Search over biaxial strain in the (001) plane for a target in-plane stress in W2Mo2TeSe7 (Pm)

At which biaxial strain in the (001) plane does W2Mo2TeSe7 (Pm) reach an in-plane stress of 1.57 GPa, to within 0.30 GPa? This is settled by GFN1-xTB calculations run in tblite 0.8.0. Available settings for the runs: -2, -1, +1 and +2 %, and no others.

At +2 %, the first calculation returns 3.11 GPa. Current result is too high, and more stretching needs more tensile stress. That points to +1 %, which comes out at 1.62 GPa. This meets the tolerance. Search finished.